### Finding the biaxial strain in the (0001) plane that gives SiGe7C8 (P3m1) the wanted volume per atom

We seek the biaxial strain in the (0001) plane at which SiGe7C8 (P3m1) attains a volume per atom of 12.99 Å³ to within 0.04 Å³, determining it through GFN1-xTB calculations in tblite. It should be kept in mind that the available settings are limited to -1.6, -0.8, 0, +0.8 and +1.6 %.

Starting at 0 %, one obtains 13.19 Å³. The result so far was too high, and since stretching a crystal usually gives it more volume, the next run used -1.6 %, which gave 12.83 Å³. Linear estimation from the two most recent results places the target near -0.89 %. The closest setting on offer is -0.8 %, where the result is 13.01 Å³. Since this meets the target of 12.99 Å³ within the tolerance, the search ended here, having required three runs in all.